Looking for a target density among crystals that contain arsenic

Which of these 13 crystals that contain arsenic has a density of 3.5 g/cm³, within 0.1 g/cm³? We'll check them one by one, using rVV10 in Quantum ESPRESSO 7.5.

What we know going in is the mean atomic mass of every candidate:

```
candidate,structure,mean atomic mass (u)
AlBAs2,P-6m2,46.91
GaAsP2S6,R3,39.90
GaAsP2Te6,R3,97.22
AlGa2As3,P3m1,65.20
ZrAs,rock salt,83.07
LiAsBr4,R-3m,66.91
AlAs2P,P-3m1,51.95
MgHfAs2,I-42d,88.16
PbAs2Te2Se2,R-3m,110.03
NbAs,I4_1md,83.91
B2AsN,P-3m1,27.64
AlAs,zinc blende,50.95
In2AsP,P4/mmm,83.88
```

Earlier results on crystals that contain arsenic tell us something. Mean atomic masses and densities mostly rise together there. A higher mean atomic mass points to a higher density. That guides the search. For PbAs2Te2Se2, the density is 6.5 g/cm³. That's our starting point. Too high. So next we want a lower mean atomic mass. That's AlGa2As3, at 65.20 u. It gives 4.5 g/cm³. Linear estimate: a mean atomic mass of about 42.79 u. Closest remaining: GaAsP2S6, at 39.90 u. Value: 2.9 g/cm³. From the last two points, a straight line gives a mean atomic mass of roughly 49.39 u. AlAs is closest among the rest, at 50.95 u. We get 3.5 g/cm³. Good. This is the crystal we wanted.